At which strain along [001] under uniaxial stress the density of Ba4As3 (I-43d) reaches 5.184 g/cm³, within 0.007 g/cm³, is determined below by a series of PBE+D4 calculations in CP2K. The available runs are restricted to the settings -4.5, -3, -1.5 and 0 %.

The first run, at 0 %, gives 5.141 g/cm³. The last value was too low. Because stretching a crystal usually lowers its density, the search continued at -1.5 %, where the value is 5.187 g/cm³.

The value is within the tolerance of the target, so the search stops here, after two runs in total. From interpolation between the runs, exactly 5.184 g/cm³ corresponds to a setting of about -1.40 %.